Minimum direct gap across crystals that contain strontium: search for a target value

Which of 10 crystals that contain strontium has a minimum direct gap of 0.6 eV, within 0.1 eV? We calculate the minimum direct gap for one candidate at a time with LDA in FLEUR MaX-R8.1. A relaxation with r2SCAN precedes these calculations and supplies the crystal structures.

The mean atomic mass of each candidate is already known and appears in the table below.

| candidate | structure | mean atomic mass (u) |
|---|---|---|
| BaSrTi2O6 | Fm-3m | 42 |
| Sr2Cl2O | Cmmm | 52 |
| Sr3ZnO4 | Cmmm | 49 |
| Sr2SiO4 | I4/mmm | 38 |
| Sr2OF2 | Cmmm | 46 |
| SrAg2S2 | P-3m1 | 73 |
| Sr2ScNbO6 | Fm-3m | 41 |
| SrAg2Se2 | P-3m1 | 92 |
| BaSrTe2 | R-3m | 120 |
| SrAg2Te2 | P-3m1 | 112 |

For crystals that contain strontium, earlier results indicate that the mean atomic mass and the minimum direct gap mostly move in opposite directions. The search therefore picks candidates by their mean atomic mass.

First, we calculate Sr3ZnO4 and obtain 1.8 eV. The result lies above the target. We move to a higher mean atomic mass and take SrAg2S2 (73 u), which yields 0.6 eV. With this result, the crystal matches the target, and the search finishes.